Search over thickness of a film with (0001) faces for a set band gap in MgO (P6_3/mmc)

HSE06 calculations in VASP are used to find the thickness of a film with (0001) faces that gives MgO (P6_3/mmc) a band gap of 4.779 eV. A result within 0.004 eV counts as a match. Structures were relaxed beforehand with PBE. Only 6.3, 8.5, 10.6 and 12.7 Å can be used as settings.

At 12.7 Å, the first result is 4.809 eV.

The search began at the end of the range. That first value was too high. So the remaining settings all lie on one side. Next comes 8.5 Å, which gives 4.778 eV.

This lies close enough to the target of 4.779 eV. The search stops after two runs.